Using PBE+D4 in CP2K, the band gap of 10 crystals of space group R3m that contain sulfur is calculated one at a time until one comes to 1.297 eV, within 0.040 eV. The table below lists the volume per atom for each candidate, taken from earlier calculations.

| candidate | volume per atom (Å³) |
|---|---|
| Al4TeSeS2 | 24.046 |
| CdZnS2 | 22.309 |
| Cd5Te4S | 32.903 |
| Ga4TeSeS2 | 23.961 |
| BiS3 | 24.142 |
| MgZn3CdS5 | 21.141 |
| InS | 26.081 |
| Al2SeS | 22.709 |
| As2Te2S | 24.181 |
| In4TeSeS2 | 29.050 |

What helps here is that, for crystals of space group R3m that contain sulfur, earlier results show a larger volume per atom mostly going with a smaller band gap. I picked candidates on that basis.

The first candidate was In4TeSeS2, with a band gap of 0.203 eV. Too low, so the search moved to a smaller volume per atom. The next candidate, CdZnS2 with 22.309 Å³, gave 1.312 eV. Since that is close enough to 1.297 eV, this crystal is the one the search was meant to find, and the search ends after two runs.